Matching a set volume per atom within a group of crystals that contain fluorine

We look among 8 crystals that contain fluorine for a volume per atom of 13.391 Å³ within 0.500 Å³, calculating one candidate after another with PBEsol in Quantum ESPRESSO.

Already available for all candidates is the mean atomic mass:

```
candidate,structure,mean atomic mass (u)
PbIF,P4/nmm,117.7
AlGaAu6F12,R-3m,75.3
NaInF2,R-3m,44.0
RbZnF3,cubic perovskite,41.6
SrCaF4,P4/mmm,33.9
FeSbO2F2,C2/c,41.3
LiMnF3,P2_13,23.8
Cs3TeF,Pm-3m,109.1
```

In earlier results for crystals that contain fluorine, mean atomic masses and volumes per atom mostly rise together, a higher mean atomic mass going with a larger volume per atom. This guides the choice. AlGaAu6F12 comes first and yields 13.938 Å³. Too high. Next is RbZnF3, whose mean atomic mass is lower (41.6 u). Result: 13.827 Å³. So this crystal is the one sought.